The following question is considered: at which biaxial strain in the (0001) plane is a volume per atom of 19.182 Å³ obtained for WSe2 (P6_3/mmc), within 0.060 Å³? It is answered by calculations with GFN1-xTB in tblite 0.8.0. The settings open to calculation are restricted to -2, -1, 0, +1 and +2 %.

The search is begun at 0 %, where 18.851 Å³ is obtained.

The value obtained so far is too low. Since stretching a crystal usually gives it more volume, the next run is made at +2 %, which gives 19.498 Å³.

A straight line drawn through the last two points meets the target at about +1.0 %. The next run is carried out at the nearest available setting, +1 %, with the result 19.173 Å³.

Since this falls within the tolerance, the search is complete, three runs having been made.